The aim is to find the biaxial strain in its plane at which Hf2Pt2Se3S5 (single layer) has an ionisation energy of 5.792 eV, to within 0.010 eV. Calculations were carried out with PBEsol in VASP. Only the following settings can be computed: 0, +0.75, +1.5 and +3 %.

The value obtained at +3 %, the starting point, is 5.923 eV.

With the first run at the outermost setting and its value too high, only settings on the opposite side are left to consider. The next run, at +0.75 %, gives 5.731 eV.

According to a straight line through the last two values, the target should be met at roughly +1.46 %. The run at +1.5 %, the nearest setting available, gives 5.798 eV.

This value meets the target within the tolerance, and the search is therefore complete.